At what biaxial strain in the (0001) plane does Co (hcp) have a volume per atom of 10.998 Å³, within 0.030 Å³? Calculations with PET-OMat-S in UPET 0.3.1 answer this. Runs exist for -1.2, 0, +1.2 and +2.4 % only.

The search begins at 0 %, with a result of 10.791 Å³. Given that stretching a crystal usually gives it more volume, and that the present result is too low, the search continues with +1.2 %. The value there is 10.983 Å³. With that, the result lies within the tolerance, and the search stops after two runs.